At which pressure does the lattice parameter c of WMoO6 (P4/mmm) reach 7.5796 Å, within 0.0050 Å? Calculations with r2SCAN in VASP answer this. The data set covers 0, 2.5, 5 and 10 GPa and no other settings.

The search begins at 0 GPa, with a result of 7.6018 Å. So far the result is too high. We know that pressure usually shortens the lattice parameters. This points to 5 GPa, which gives 7.5518 Å. A straight line through the last two runs reaches the target at about 2.2 GPa. The nearest available setting is 2.5 GPa. It gives 7.5762 Å. This is within the tolerance. The search ends here.